**Screening of films with (11-20) faces that contain palladium for a given surface energy**

Candidates are taken from 11 films with (11-20) faces that contain palladium and calculated one by one with LAMMPS at the EAM level, until one has a surface energy within 0.030 J/m² of 1.833 J/m².

Values of the mean nearest-neighbour distance, known from earlier calculations, are:

```
candidate        crystal structure   film  mean nearest-neighbour distance (Å)
AuPd(11-20)                   R-3m  8.6 Å                                 2.70
CoNiPd(11-20)                 P3m1  3.9 Å                                 2.47
FePd(11-20)                   R-3m  8.1 Å                                 2.58
Ag3Pd(11-20)                 P-6m2  7.0 Å                                 2.74
Ni2Pd(11-20)                 P-3m1  6.5 Å                                 2.49
NiPd(11-20)                   R-3m  5.3 Å                                 2.52
AgAu2Pd(11-20)               P-6m2  4.3 Å                                 2.67
CoPd(11-20)                   R-3m  8.0 Å                                 2.55
Ni4PdPt2(11-20)                R3m  5.3 Å                                 2.50
Co2NiPd(11-20)                R-3m  5.1 Å                                 2.47
PdPt(11-20)                   R-3m  6.9 Å                                 2.64
```

Trend used for selection, valid for films with (11-20) faces that contain palladium: a larger mean nearest-neighbour distance usually goes with a lower surface energy, according to earlier results. AuPd(11-20) is calculated first. Result: 1.429 J/m². Below target. A candidate with a smaller mean nearest-neighbour distance is taken: FePd(11-20), mean nearest-neighbour distance = 2.58 Å, giving 1.815 J/m². This crystal is the one that was looked for.